Search over biaxial strain in the (0001) plane for a wanted volume per atom in Ga3AlAs4 (P3m1)

For Ga3AlAs4 (P3m1), find the biaxial strain in the (0001) plane that gives a volume per atom of 23.911 Å³, within 0.020 Å³. Method SevenNet-0, program SevenNet 0.13.0. The settings are limited to 0, +0.5, +1 and +1.5 %.

At 0 % the result is 23.749 Å³. Because stretching a crystal usually gives it more volume and the current value is too low, +0.5 % is tried next. It gives 23.912 Å³. The target of 23.911 Å³ is met within tolerance, so the search stops here.